The question is this. At what strain along [110] under uniaxial stress does the density of In2CuAgPt4 (P4/mmm) reach 15.97 g/cm³, within 0.01 g/cm³? We answer it with LDA calculations in VASP. We can only run the calculations at -4.5, -3, -1.5 and 0 %.

To begin, we take 0 %. This yields 15.89 g/cm³. The current value is too low. It is known that stretching a crystal usually lowers its density. This points towards -3 %, which gives 16.06 g/cm³. From the last two runs, a linear estimate gives roughly -1.4 %. The closest setting we can use is -1.5 %. There the value is 15.97 g/cm³. The result falls within the tolerance. No further runs are needed.

Here are all the runs from this section, listed in the order they were made.

\begin{tabular}{lr}
\hline
strain (\%) & density (g/cm³) \\
\hline
0 & 15.89 \\
-3 & 16.06 \\
-1.5 & 15.97 \\
\hline
\end{tabular}